From 11 crystals of four elements, a crystal with a formation energy of −0.8683 eV/atom, within 0.1000 eV/atom, was sought. Each candidate was calculated individually with MACE-MPA-0 in MACE. Values of the mean nearest-neighbour distance from earlier calculations are given for all candidates in the table that follows.

```
candidate    structure  mean nearest-neighbour distance (Å)
ZrTi5CrN7         I4mm                                 2.07
Hf2GeSnC2         P3m1                                 2.22
LaLuIn2O6          R32                                 2.16
MgZn2Cd2Te5       C2/m                                 2.89
RbLaMg4As4        P2/m                                 2.78
PdPtSiGe          P2_1                                 2.48
InTl2AuCl6       P-3m1                                 2.72
ZnSnTeC            R3m                                 2.23
NiAg11Sn3Sb         Pm                                 2.89
Ti2GaAgO6       P4/mmm                                 2.07
La2ScAlO6         C2/m                                 2.04
```

For crystals of four elements, previous results indicated that a larger mean nearest-neighbour distance was mostly accompanied by a higher formation energy. This trend was used to choose the next candidate.

1. For NiAg11Sn3Sb, the first crystal calculated, the result was 0.0100 eV/atom.
2. Since the value exceeded the target, the next candidate had a smaller mean nearest-neighbour distance. This was InTl2AuCl6 (2.72 Å), which gave −0.9234 eV/atom.

This value agreed with the target of −0.8683 eV/atom within the tolerance, and the crystal was taken as the one sought.